We have 14 crystals that contain aluminium and want one whose band gap is 1.30 eV, give or take 0.20 eV. The band gap is calculated with SIESTA at the vdW-DF-C09 level, one crystal at a time. From earlier calculations we already know the mean nearest-neighbour distance of each candidate:

| candidate | structure | mean nearest-neighbour distance (Å) |
|---|---|---|
| Zn2Al2S5 | P-3m1 | 2.4261 |
| Al3BP4 | P-43m | 2.1822 |
| AlNi | CsCl type | 2.4909 |
| InAlN2 | P3m1 | 1.9666 |
| LiAlO2 | R-3m | 1.9775 |
| Al2Cu | P4/mmm | 2.5124 |
| LuAlO3 | R3c | 1.9443 |
| Al4CoNi2Ir | Pmmm | 2.4934 |
| Al3RhRu2 | P4/mmm | 2.5808 |
| AlCuS2 | P6_3/mmc | 2.2174 |
| Al2AsP | P-4m2 | 2.4189 |
| La2ScAlO6 | R-3 | 2.0331 |
| AlSbTe3 | R3m | 2.8860 |
| AlBAs2 | C2/m | 2.1282 |

Earlier results for crystals that contain aluminium show that those with a larger mean nearest-neighbour distance mostly have a smaller band gap. We use this to guide our choice. First, AlSbTe3: the calculation gives 0.00 eV. The result is below the target, so the next candidate should have a smaller mean nearest-neighbour distance. We choose Al3RhRu2, with 2.5808 Å, and get 0.00 eV. Too low. Following the rule of thumb, we move to a smaller mean nearest-neighbour distance and try Al2AsP (2.4189 Å), which gives 1.21 eV. That falls within the tolerance, so the search among the crystals is complete.